For CaAl2 (cubic Laves), I searched for the share of Al replaced by Li that sets its volume per atom to 20.877 Å³, within 0.200 Å³, using PBEsol in SIESTA 5.4.2. The settings available to me were limited to 0, 25, 62.5, 87.5 and 100 %.

The first calculation, at 25 %, comes out at 21.375 Å³. Too high, but a single run does not show which way the value moves. A second run at 62.5 % gives 23.159 Å³. That step went the wrong way, so I tried 0 %, on the other side. It gives 20.785 Å³. That is close enough to the target of 20.877 Å³, so the search ends after three runs.

For completeness, here are all the runs described above, in the order I made them.

```
share replaced (%)  volume per atom (Å³)
25                                21.375
62.5                              23.159
0                                 20.785
```